For MgCdS2 (P3m1), we searched for the biaxial strain in the (10-10) plane that brings the mean nearest-neighbour distance to 2.475 Å, allowing a deviation of 0.001 Å, using PET-OMAD-S as implemented in UPET. Runs are available at -1, 0, +1 and +2 % and at no other settings.

Our first calculation was done at 0 %. It yields 2.468 Å. The value so far is too low. Since stretching a crystal usually moves its atoms apart, the next run moved to +2 %, which gave 2.481 Å.

The linear estimate based on the last two runs is about +1.1 %. Running at +1 %, the nearest setting on offer, gives 2.475 Å. That result lies within the tolerance, and no further runs were needed. The search took three runs in total.

The following table brings together each of these runs in the order they were made.

```
strain (%)  mean nearest-neighbour distance (Å)
0                                         2.468
2                                         2.481
1                                         2.475
```